Goal: the pressure that brings the volume per atom of Ni2SeO (P4/mmm) to 11.567 Å³, within 0.030 Å³. Each run is a calculation with PBEsol in VASP. For reference, the settings that can be run are 0, 2.5, 5 and 7.5 GPa. Values in between cannot be computed directly.

First run: at 0 GPa, the value is 12.101 Å³. So far the result is too high. It is known that pressure lowers the volume per atom. That points to 2.5 GPa as the next setting, and it gives 11.893 Å³. The straight line through the two latest points crosses the target at roughly 6.4 GPa. At 7.5 GPa, the nearest setting, the value is 11.572 Å³. This lies within the tolerance of the target, so the search ends here.

Below is the full list of these runs, in the order in which they were run.

```
pressure (GPa)  volume per atom (Å³)
0                             12.101
2.5                           11.893
7.5                           11.572
```